For HfPtSi (half-Heusler), which biaxial strain in the (001) plane brings the mean nearest-neighbour distance to 2.6243 Å, give or take 0.0010 Å? We find out by running PBEsol in Quantum ESPRESSO. Keep in mind that the runs are limited to -1.2, 0, +1.2 and +2.4 %.

Our first calculation is at 0 %, and it gives 2.6151 Å. So far the result is too low. We know that stretching a crystal usually moves its atoms apart. That points us to +1.2 %, and this run gives 2.6247 Å. That meets the target, so we stop after two runs.